Calculations with PET-MAD-S 1.6+D3(BJ) in UPET, done for one candidate at a time, are used to find which of 15 crystals of space group R3 has an elastic constant C44 of 117.62 GPa, within 4.00 GPa. The table below lists the volume per atom of each candidate, taken from earlier calculations.

```
candidate,volume per atom (Å³)
BiSbI6,41.550
Si3Ge3N8,10.275
InSbI6,39.818
Hg3SeS2,26.857
Ru4Ge3C,13.396
Ru4Si3Ge,13.157
NaLiHfMoO6,11.390
NaLiZrMoO6,11.521
Li2VBiO6,10.144
ZrHfTiS6,21.295
Ru4SiGe3,13.845
Al3Ga3WO12,9.434
NaLiTiMoO6,10.700
Sc3Ga3WO12,10.756
ZnGeBr6,27.442
```

In earlier results for crystals of space group R3, those with a larger volume per atom were mostly the ones with a lower elastic constant C44. This is used to pick the next candidate. A first calculation, for Ru4Ge3C, yields an elastic constant C44 of 59.86 GPa. The next candidate, Al3Ga3WO12, has a smaller volume per atom (9.434 Å³), as the last result was too low. It gives 133.10 GPa. From a linear estimate through the last two results, the target lies near a volume per atom of 10.271 Å³. The closest remaining candidate is Si3Ge3N8, at 10.275 Å³, which gives 116.45 GPa. The target of 117.62 GPa is met within the tolerance by this crystal, and no further candidates are needed.